# Selecting among crystals of space group C2/m by Young's modulus

The aim is to find, among 14 crystals of space group C2/m, one whose Young's modulus equals 50 GPa within 10 GPa. Candidates are calculated one at a time with PET-OMat-S, using UPET. Values of volume per atom for all candidates, known from earlier calculations, are collected in the table below.

\begin{tabular}{lr}
\hline
candidate & volume per atom (Å³) \\
\hline
La2MnSnO6 & 14.0 \\
Hf4ZnSn & 21.0 \\
TiIn6W & 21.1 \\
Nb3Al8 & 16.2 \\
Zn2Cu5 & 12.5 \\
Nb6C5N & 11.4 \\
Na2CoRuO4 & 11.1 \\
Fe2Co5 & 11.1 \\
Nb5V2 & 17.0 \\
Al2GaIn3N6 & 10.9 \\
ZrHf3N4 & 11.8 \\
Ga2Pt3Sb2 & 20.4 \\
Li2FeCoO4 & 8.8 \\
Au2As3 & 23.1 \\
\hline
\end{tabular}

For crystals of space group C2/m, earlier results indicate that the Young's modulus is mostly lower where the volume per atom is larger. This trend guides the search.

The calculation begins with Ga2Pt3Sb2 and yields 78 GPa.

The value is too high. We therefore turn to TiIn6W, whose volume per atom is larger at 21.1 Å³, and obtain 85 GPa.

Contrary to the rule of thumb, TiIn6W moved the result away from the target. The volume per atom thus does not determine the outcome alone, and the search goes on. Since the result exceeds the target, the next candidate has a larger volume per atom. This is Au2As3 (23.1 Å³), which gives 49 GPa.

The search is thus complete after three runs, with this crystal as the result.